This section searches 13 crystals that contain scandium for one with a density of states near the Fermi level of 1.848 states/eV per atom to within 0.060 states/eV per atom, calculating the density of states near the Fermi level of each candidate in turn with revPBE in FLEUR. The crystal structures were relaxed beforehand with PBEsol.

For all candidates the mean atomic mass is available in advance, as listed below.

| candidate | mean atomic mass (u) |
|---|---|
| Sc3InN (Pm-3m) | 52.74 |
| Sc3AgN (Pm-3m) | 51.35 |
| ScBr2 (fluorite) | 68.25 |
| ScTi3C4 (Cmmm) | 29.58 |
| ScTi3O4 (Cmmm) | 31.57 |
| ScH2 (fluorite) | 15.66 |
| ScI2 (fluorite) | 99.59 |
| ScAl3 (Cu3Au type) | 31.48 |
| Li2ScAg2 (C2/m) | 54.92 |
| ScCl2 (fluorite) | 38.62 |
| ScAg (CsCl type) | 76.41 |
| ScN (rock salt) | 29.48 |
| ScTiIr4 (F-43m) | 143.62 |

Among crystals that contain scandium, a higher mean atomic mass mostly goes with a higher density of states near the Fermi level, according to earlier results. The choice of the next candidate follows this trend.

Run 1: ScTi3O4, density of states near the Fermi level 0.537 states/eV per atom.

Since the result falls short of the target, the search turns to ScI2, whose mean atomic mass is higher, at 99.59 u. Its result is 1.833 states/eV per atom.

This meets the target within the tolerance, and the search among the crystals ends here.